The question here is at which biaxial strain in its plane the band gap of As2Se3 (single layer) reaches 0.643 eV, within 0.008 eV, and we answer it with rev-vdW-DF2 calculations in VASP. Structure relaxation was done separately with r2SCAN before the calculations shown here. The calculations can only be carried out at -1.2, 0, +1.2 and +2.4 %, so the answer has to come from among these settings.

The search begins at 0 %, where the value is 0.622 eV. This is too low, and a single run does not tell us which way to go, so a second run is made at −1.2 %. It gives 0.643 eV. The result is within the tolerance, which completes the search after two runs.